**Looking among crystals of four elements for one with a given net spin moment per atom**

The question is which of 9 crystals of four elements has a net spin moment per atom of 1.4 μB, within 0.1 μB. The net spin moment per atom is calculated for one candidate at a time with LDA in SIESTA. Before these calculations, all structures had been relaxed with PBE. Here are the values of density of states near the Fermi level for the candidates, all from earlier calculations:

```
candidate,structure,DOS within 0.2 eV of the Fermi level (states/eV per atom)
Li2TaOsO6,R3,0.53
MnCoPdPt,Pmmm,1.32
Y2Mn2N3Cl3,P-6m2,0.23
Ba2TiTaO6,P4/mmm,0.23
HfCoNiSi2,I-4m2,0.79
FeCo3Ni3Pd,P4mm,1.22
MnFe2CoNi2,P2/m,0.86
GaFe2Ag4Si,R-3m,1.22
Fe2Ni3Pd2Ru,Pmm2,1.23
```

In earlier results for crystals of four elements, those with a higher density of states near the Fermi level have mostly had a larger net spin moment per atom as well, and this guides the choice here.

Starting with Fe2Ni3Pd2Ru, the calculation gives 1.1 μB.

The value falls short, so the next choice is MnCoPdPt, whose density of states near the Fermi level of 1.32 states/eV per atom is higher. Its result is 1.4 μB.

This is the crystal we were looking for, so the search stops here.